The surface energy of BeAg2SnSe4 (I-4) depends on the thickness of a film with (100) faces. We seek the setting that gives 0.658 J/m², within 0.009 J/m², using calculations with r2SCAN in VASP 6.6.1. The search is restricted to the settings at which runs can be performed, namely 5.9, 8.8, 11.8 and 14.7 Å.

A first calculation at 14.7 Å gives a value of 0.749 J/m². The first run was made at the extreme setting, and the value obtained is too high. Only settings on one side remain, so 8.8 Å is taken next. It gives 0.655 J/m². This agrees with the target within the tolerance, and the search concludes.